For CaMn4O8 (R-3m), the strain normal to the plane depends on the biaxial strain in the (0001) plane. The aim is a strain normal to the plane of −0.380 %, within 0.070 %. We calculate it with PBEsol in Quantum ESPRESSO 7.5. Runs are possible at -1, -0.5, +0.5 and +1 %, and at no other setting.

A first calculation at +1 % yields −0.691 %. So far the result is too low. It is known that a crystal that is stretched in a plane usually gets thinner across it. The search therefore moves to +0.5 %. The value there is −0.348 %. At +0.5 %, the result of −0.348 % is acceptable. The search is complete.